This brief records a search for the biaxial strain in the (111) plane that brings the mean nearest-neighbour distance of La3BePS4 (P-43m) to 2.454 Å, to within 0.001 Å, using PBEsol as implemented in VASP 6.6.1. The admissible settings are limited to 0, +1.2, +2.4 and +3.6 %.

A first calculation is made at 0 %, with the result 2.448 Å.

At this stage the result is too low. It is known that stretching a crystal usually moves its atoms apart. The search therefore moves to +2.4 %, where the value is 2.454 Å. This meets the target within the tolerance. The search concludes after two runs.